At what biaxial strain in the (001) plane does the density of C (diamond) reach 3.534 g/cm³, within 0.005 g/cm³? We answer this with calculations using PBE in the unnamed code. Only the following settings are available for runs: -1.5, -1, -0.5 and 0 %.

We begin at 0 % and obtain 3.502 g/cm³.

The value so far is too low. Since stretching a crystal usually lowers its density, the next setting should be -0.5 %. The run at -0.5 % gives 3.533 g/cm³. The result at -0.5 %, 3.533 g/cm³, is close enough to 3.534 g/cm³, and we stop after two runs.